### Searching crystals of three elements for a target band gap

This record asks which of 10 crystals of three elements has a band gap of 2.760 eV, to within 0.100 eV. The band gap is calculated for one candidate at a time with RPBE in GPAW. Geometry relaxation was done separately with PBEsol, and the resulting structures were used as they stood.

The table below gives the known mean atomic mass for every candidate.

| candidate | mean atomic mass (u) |
|---|---|
| MgZnO2 (R-3m) | 30.42 |
| LiBiO3 (R-3c) | 52.78 |
| Fe5Co4Pd (P4/m) | 62.14 |
| Zr3Hf3O2 (P321) | 105.14 |
| InIO3 (P6_3) | 57.94 |
| ZrHfC2 (R-3m) | 73.43 |
| CsPbBr3 (Amm2) | 115.96 |
| CoPtB2 (Pmn2_1) | 68.91 |
| GaAlN2 (R-3m) | 31.18 |
| Hf3TiO8 (Cmmm) | 59.28 |

Earlier work on crystals of three elements suggests that their mean atomic masses and band gaps mostly move in opposite directions, a higher mean atomic mass going with a smaller band gap. That guided the selection here.

First candidate: Hf3TiO8, 2.515 eV. Too low. Moving to a lower mean atomic mass, the search takes LiBiO3, at 52.78 u, which returns 0.800 eV. The result for LiBiO3 moved away from the target, against the rule of thumb, so mean atomic mass does not decide the matter on its own. The search continues. As the result falls short of the target, the next candidate has a lower mean atomic mass. MgZnO2 (30.42 u) yields 2.740 eV. The result lies within the tolerance, which makes this the crystal being looked for.